# The electronic permittivity of crystals of three elements: locating a crystal with a wanted value

The question is which of 14 crystals of three elements has an electronic permittivity of 6.190, within 0.300. It is answered by calculating the electronic permittivity of the candidates one by one, with r2SCAN+D4 in the unnamed code. Before the search is started, the known values of band gap for the candidates are listed, taken from earlier calculations.

\begin{tabular}{lr}
\hline
candidate & band gap (eV) \\
\hline
BaSrO4 (Cmmm) & 3.07 \\
Mg6SeS5 (P-62m) & 3.89 \\
Be4S3O (P-43m) & 2.96 \\
Be4SO3 (P-43m) & 3.35 \\
ZnCd2S3 (Imm2) & 1.80 \\
CdZnS2 (P-4m2) & 1.96 \\
MgBe2As2 (P-3m1) & 0.85 \\
LiH2N (I-4) & 3.95 \\
Ga2SiS (I-42d) & 1.70 \\
Na3LiF4 (Pm-3m) & 7.68 \\
Li4PH (I4\_1/a) & 1.57 \\
LiInSe2 (I-42d) & 2.15 \\
Ca2ZnO3 (P-3m1) & 3.81 \\
MgBe2N2 (P-3m1) & 4.82 \\
\hline
\end{tabular}

Earlier results for crystals of three elements show that those with a larger band gap mostly have a lower electronic permittivity. This is used to guide the choice of the next candidate.

The search is started with Be4SO3. Its electronic permittivity comes out as 3.659.

The value is too low. The next candidate is therefore Li4PH, whose band gap of 1.57 eV is smaller, and 5.585 is found for it.

The next candidate is chosen with a straight line through the last two results, which meets the target at a band gap of about 1.01 eV. This is closest to MgBe2As2 (0.85 eV), which gives 9.366.

Here a search is seen to end without a result. The guiding rule and the values obtained so far suggest that the wanted band gap lies between 0.85 eV and 1.57 eV. However, no remaining candidate has a band gap in this window, so no further run is made. The closest value, 5.585, belongs to Li4PH.